A target minimum direct gap among crystals that contain tungsten

Which of 8 crystals that contain tungsten has a minimum direct gap of 1.44 eV, within 0.02 eV? We calculate the minimum direct gap for one candidate at a time with HSE06 in the unnamed plane-wave code. Before these calculations, the structures were relaxed with a different method, r2SCAN+rVV10. The mean atomic mass needs no new calculation. The values for all candidates are these:

| candidate | mean atomic mass (u) |
|---|---|
| W3Te5S (Cm) | 136 |
| W3Te5Se (Cm) | 141 |
| WSe2 (R3m) | 114 |
| Ag2WSe4 (I-42m) | 102 |
| W3Te5O (Cm) | 134 |
| WMoTe4 (Cm) | 132 |
| W4Te5S3 (Cm) | 122 |
| WS2 (R3m) | 83 |

Previous results for crystals that contain tungsten point to a simple trend, in which those with a higher mean atomic mass mostly have a smaller minimum direct gap. The choice of candidates follows this trend.

1. W3Te5O goes first, with a minimum direct gap of 1.37 eV.
2. Too low, so we move to a lower mean atomic mass and try W4Te5S3 (122 u). Its result is 1.45 eV.

This crystal meets the target of 1.44 eV within the tolerance, which ends the search after two runs.